Search among 11 crystals that contain arsenic for a volume per atom of 20.64 Å³, within 0.60 Å³. Method: r2SCAN+D3(BJ) in the unnamed plane-wave code, one candidate per run. The table lists the mean atomic mass of each candidate, known beforehand.

| candidate | mean atomic mass (u) |
|---|---|
| Ga3AlAs4 (P-4m2) | 67.0 |
| Al2AsP (R3m) | 40.0 |
| In6SbAs2P3 (P31m) | 87.8 |
| In2AsP (P-4m2) | 83.9 |
| AlB3AsN3 (Pmm2) | 22.0 |
| SrBiAsO6 (P312) | 51.9 |
| LiAsI4 (C2/m) | 98.2 |
| GaInAsN (Cm) | 68.4 |
| Hg3AsSe3SI (P6_3mc) | 119.2 |
| Al2In2As3P (Amm2) | 67.4 |
| AlGaAsP (Cm) | 50.7 |

The choice relies on earlier results for crystals that contain arsenic: where the mean atomic mass is higher, the volume per atom is mostly larger.

The search begins with In2AsP, which gives 26.71 Å³. Above target. SrBiAsO6, whose mean atomic mass is lower at 51.9 u, gives 14.06 Å³. The last two results, joined by a straight line, place the target near a mean atomic mass of 68.5 u. GaInAsN, with 68.4 u, is closest of those left. Result: 18.41 Å³. Outcome: no match. Expected mean atomic mass: 68.4 u to 83.9 u, based on results to date and the rule guiding the search. Untried candidates in this interval: none. Closest: GaInAsN, at 18.41 Å³. Total: three runs.